## Searching crystals of space group F-43m for a target formation energy

Which of 13 crystals of space group F-43m has a formation energy of -1.976 eV/atom, within 0.100 eV/atom? Candidates were calculated one after another with r2SCAN in VASP.

Values of the mean nearest-neighbour distance from earlier calculations are available for all candidates and are collected in the table below.

```json
[
  {"candidate": "LiZrAlPd", "mean nearest-neighbour distance (Å)": 2.7442},
  {"candidate": "Sc4ZnCdO8", "mean nearest-neighbour distance (Å)": 2.0866},
  {"candidate": "BaSrNbAlO6", "mean nearest-neighbour distance (Å)": 2.1178},
  {"candidate": "KLaHfTiO6", "mean nearest-neighbour distance (Å)": 2.1363},
  {"candidate": "InNi2Cu", "mean nearest-neighbour distance (Å)": 2.5671},
  {"candidate": "TaNbW2", "mean nearest-neighbour distance (Å)": 2.7942},
  {"candidate": "BeSO4", "mean nearest-neighbour distance (Å)": 1.4769},
  {"candidate": "InAgAuPd", "mean nearest-neighbour distance (Å)": 2.8325},
  {"candidate": "CsCuMoS4", "mean nearest-neighbour distance (Å)": 2.4783},
  {"candidate": "Mg2SeS", "mean nearest-neighbour distance (Å)": 2.4861},
  {"candidate": "LiLaHfTiO6", "mean nearest-neighbour distance (Å)": 2.1180},
  {"candidate": "CdAg2Pb", "mean nearest-neighbour distance (Å)": 3.0429},
  {"candidate": "KMgNbWO6", "mean nearest-neighbour distance (Å)": 2.1257}
]
```

In earlier results for crystals of space group F-43m, those with a larger mean nearest-neighbour distance were mostly found to have a higher formation energy, and the candidates were selected accordingly.

With CdAg2Pb as the first candidate, the formation energy is 0.140 eV/atom. With the value above the target, we turned to CsCuMoS4, whose mean nearest-neighbour distance is smaller at 2.4783 Å, giving -0.714 eV/atom. From the last two results, a straight line meets the target at a mean nearest-neighbour distance of roughly 1.6440 Å. Among those left, BeSO4 is nearest with 1.4769 Å, and its result is -1.958 eV/atom. The search among crystals stopped here, with the sought crystal identified after three runs.